For RbC8 (Fddd), we want a mean nearest-neighbour distance of 1.613 Å (within 0.001 Å) and ask which strain along [010] under uniaxial stress gives it. Calculations with r2SCAN in VASP were used to find out. The runs were limited to -2.25, -1.5, -0.75 and 0 %, so no other settings were available to us.

We started at 0 % and got 1.621 Å. Our current value is too high. From physics we expect that stretching a crystal usually moves its atoms apart. Following that, we chose −0.75 %, and it gave 1.614 Å. This meets the target of 1.613 Å within the tolerance, which ends the search.